The task is to find the biaxial strain in the (0001) plane that gives Li2Mn3NiO8 (R-3m) an in-plane stress of -3.05 GPa, to within 0.30 GPa. The runs use PBE in the unnamed code. Calculations are available only at the following settings: -1, -0.5, +0.5 and +1 %.

A first calculation at +1 % yields 2.79 GPa. So far the result is too high. It is known that more stretching needs more tensile stress. The search therefore continues with -0.5 % and obtains -1.46 GPa. From the last two runs, a linear estimate gives about -1.06 %. The closest available setting, -1 %, yields -2.95 GPa. The search is complete, since the result now meets the target of -3.05 GPa within the tolerance. It used three runs.